**Determination of the biaxial strain in the (0001) plane at which TiSe2 (CdI2 type) attains a specified Fermi velocity**

Calculations with rev-vdW-DF2 in VASP are carried out at several values of the biaxial strain in the (0001) plane until the Fermi velocity of TiSe2 (CdI2 type) lies within 0.05 ×10⁵ m/s of 4.16 ×10⁵ m/s. Calculations are available at the following settings only: -2, -1, 0, +1 and +2 %.

The initial run is made at 0 % and gives 3.75 ×10⁵ m/s. The value falls short of the target. As one run does not reveal the direction, +1 % is tried next, giving 3.52 ×10⁵ m/s. A straight line through the last two runs reaches the target at about -1.8 %. The nearest available setting, -2 %, gives 4.18 ×10⁵ m/s. This falls within the tolerance of the target, so the search ends.